Which of 10 crystals of space group Pm-3n has a maximum zone-centre phonon frequency without LO shift of 234.6 cm⁻¹, within 5.0 cm⁻¹? The maximum zone-centre phonon frequency without LO shift is calculated with PBEsol in Quantum ESPRESSO, one candidate at a time. The table below lists the bulk modulus of each candidate, taken from earlier calculations.

| candidate | bulk modulus (GPa) |
|---|---|
| W3Si | 299.8 |
| V3Ge | 201.6 |
| V3Ir | 259.6 |
| Mo3Si | 269.3 |
| V3Si | 208.4 |
| Zr3Sn | 111.5 |
| V3Sn | 179.4 |
| V3Au | 211.8 |
| Nb3Os | 243.2 |
| Cr3Si | 268.0 |

Within crystals of space group Pm-3n, the maximum zone-centre phonon frequency without LO shift has mostly been higher where the bulk modulus is higher, according to earlier results. This rule, limited to crystals of space group Pm-3n, steers the choice of candidates. The search starts with Mo3Si, which gives 340.9 cm⁻¹. The value is too high. A lower bulk modulus should help, so V3Sn (179.4 GPa) is next. Its result is 264.4 cm⁻¹. That is too high, so the next candidate has a lower bulk modulus: Zr3Sn, with 111.5 GPa. It gives 231.2 cm⁻¹. This is close enough to 234.6 cm⁻¹, so this crystal is the answer to the search.